We want to find the biaxial strain in the (110) plane at which WO3 (ReO3 type) has a band gap of 1.087 eV, allowing a tolerance of 0.006 eV. The calculations use G0W0@LDA in ABINIT. Structural relaxation had been done separately, with PBEsol, prior to the calculations reported here. We were able to run the calculations at -1, 0, +1 and +2 %, and at no other settings.

The first run, at 0 %, gives 1.206 eV. That result is too high. To see which direction lowers it, a second run is made at -1 %, giving 1.214 eV.

That moved away from the target. We therefore go to the other side, to +1 %, and obtain 1.148 eV. Based on a linear estimate through the last two runs, the target should lie at about +2.8 %. At +2 %, the nearest available setting, the result is 1.085 eV. This lies within the tolerance, which completes the search.